Which of the crystals that contain hafnium has the wanted band gap

This search looks among 16 crystals that contain hafnium for one with a band gap of 5.57 eV, within 0.20 eV. Candidates are calculated one by one with HSE06@PBE in GPAW. All structures come from an earlier relaxation with PBE.

All candidates have a known mean atomic mass. The table gives these values.

```
candidate      structure  mean atomic mass (u)
Zr2HfSnO8          P-42m                    51
ZrHfPb2O6         P4/mmm                    78
HfGe2SnO6         P4/mmm                    54
HfGeSn2As4            Cm                    99
LiHf2BiO6           C2/m                    67
HfSn2N4               Pm                    67
Hf2In2O7            C2/m                    64
HfPbO3               R3m                    87
Hf2GeO6               C2                    58
HfPbO3            P4/mbm                    87
Sr3Zr2HfO9         P-3m1                    51
RbHf2AlS6         P4/mmm                    66
HfSnO4              Cmmm                    60
Hf5SiN8             R-3m                    74
Ba2Hf4SnPbO12       Pmm2                    75
RbLaZrHfO6          Amm2                    59
```

Among crystals that contain hafnium, a higher mean atomic mass mostly goes with a smaller band gap. This follows from earlier results and guides the search. The first candidate is HfSn2N4. Its band gap comes out at 1.65 eV. Too low. A crystal with a lower mean atomic mass is next. Zr2HfSnO8 has 51 u and gives 5.61 eV. The result is close enough to the target of 5.57 eV. This crystal is the answer, found after two runs.